Finding the strain along [0001] under uniaxial stress at which Na2SrSnO4 (P-6m2) reaches a given band gap

At what strain along [0001] under uniaxial stress does the band gap of Na2SrSnO4 (P-6m2) reach 0.33 eV, to within 0.01 eV? We answer this with calculations using PBE+D3(BJ) in ABINIT 10.8.3. We start from structures that had already been relaxed with PBE. The setting cannot be varied freely here, because results can be obtained at -1.6, -0.8, 0, +0.8 and +1.6 % and at no other values.

A first calculation at 0 % yields 0.36 eV. We are above the target and do not yet know the direction to move in, so we calculate at -0.8 % as well and get 0.33 eV. That is close enough to 0.33 eV to meet the tolerance, and the search is therefore finished.